# Biaxial strain in the (0001) plane required for a target in-plane stress in Zr4N3 (R3m)

The target is an in-plane stress of 3.11 GPa for Zr4N3 (R3m), within 0.60 GPa, and the setting to be found is the biaxial strain in the (0001) plane. All runs use MACE-MPA-0 in MACE 0.3.16. Runs are possible at -1.6, -0.8, +0.8 and +1.6 % and at no other setting.

We start at −0.8 %, which gives −2.90 GPa.

The value so far is too low. Since more stretching needs more tensile stress, the next run moves to +0.8 %, which gives 2.72 GPa. That result is close enough to 3.11 GPa, and the search stops.